## Candidate search for a given mean nearest-neighbour distance among crystals of space group Cm

Which of 11 crystals of space group Cm has a mean nearest-neighbour distance of 2.7747 Å, within 0.0400 Å? The mean nearest-neighbour distance is calculated with r2SCAN in VASP for one candidate at a time.

Known mean atomic mass for all candidates:

| candidate | mean atomic mass (u) |
|---|---|
| In3SbAsP | 95.35 |
| Cd4Te3S | 108.06 |
| Ti4Al3Mo | 46.05 |
| AlGaO3 | 28.94 |
| Cs4As3Cl3 | 86.28 |
| Ga3In4Sb4As3 | 98.59 |
| In3AsPN | 77.39 |
| MgPb4Se2S3 | 110.72 |
| LaNb2AlO8 | 39.97 |
| MgZn2Si2GeP6 | 39.14 |
| Al2GaAs3 | 58.08 |

Among crystals of space group Cm, a higher mean atomic mass mostly goes with a larger mean nearest-neighbour distance, according to earlier results. The search uses this. AlGaO3 is calculated first: 1.8238 Å. Below target. Cd4Te3S, whose mean atomic mass is higher at 108.06 u, gives 2.6983 Å. The value is too low. MgPb4Se2S3, with a higher mean atomic mass of 110.72 u, comes next and gives 2.7964 Å. This crystal satisfies the search for 2.7747 Å. Total: three runs.